One at a time, 13 sheets that contain hafnium are calculated with LDA in GPAW 26.7.0 until one shows an ionisation energy of 6.16 eV, within 0.04 eV. Prior to the calculations, r2SCAN+D3(BJ) was used to relax the crystal structures.

For each candidate, earlier calculations give the band gap shown in the table.

| candidate | form | band gap (eV) |
|---|---|---|
| HfS3 | single layer | 0.91 |
| HfSe2 | 4 layers | 0.34 |
| ZrHfS4 | 2 layers | 0.94 |
| HfSnS4 | single layer | 0.21 |
| Hf3Se5S | 2 layers | 0.54 |
| HfSn2Se5S | 2 layers | 0.28 |
| Hf2SnS6 | single layer | 0.97 |
| Hf2Se3S | single layer | 0.55 |
| Zr2HfSe6 | 3 layers | 0.36 |
| Hf2TiS6 | 2 layers | 0.49 |
| Hf3SeS5 | 2 layers | 0.90 |
| ZrHf2Se2S4 | 2 layers | 0.72 |
| ZrHfSn2S8 | single layer | 1.19 |

Among sheets that contain hafnium, a larger band gap has mostly gone with a higher ionisation energy in earlier results, and this guides the search.

1. The search starts with Hf3Se5S, which gives 5.85 eV.
2. With the result below the target, Hf3SeS5 is chosen for its larger band gap of 0.90 eV. It gives 6.38 eV.
3. Linear estimation from the last two results suggests a band gap of about 0.75 eV. Nearest among those left is ZrHf2Se2S4, with 0.72 eV, which gives 6.15 eV.

The crystal thus meets the target within the tolerance, and the search ended.